This section seeks the thickness of a film with (110) faces for which InAuSn (I4mm) attains a surface energy of 0.317 J/m², allowing a deviation of 0.005 J/m². The surface energy is calculated with PBE using Quantum ESPRESSO. Runs were possible at 4.7, 7, 9.3 and 11.6 Å only, and the discussion below is confined to these settings.

The first calculation, at 4.7 Å, gives 0.382 J/m².

With the initial run placed at the end of the range and its result lying above the target, every remaining candidate setting lies on a single side. Of these, 7 Å is taken next, and it gives 0.320 J/m². The target is reached at 7 Å, with a value of 0.320 J/m², after two runs.